The target here is a mean nearest-neighbour distance of 2.608 Å for NiPt (P4/mmm), accepted within 0.003 Å. Runs at different values of the thickness of a film with (110) faces are calculated with PBE in VASP until one meets it. The set of settings for which runs can be carried out is fixed to 3.8, 7.7, 11.5 and 15.4 Å.

The first run, at 3.8 Å, gives 2.549 Å. Because the first run was made at an extreme setting and came out too low, every remaining choice lies on one side of it. The workflow therefore moves to 11.5 Å, and this run returns 2.607 Å. That is close enough to the target of 2.608 Å, and the search stops after two runs.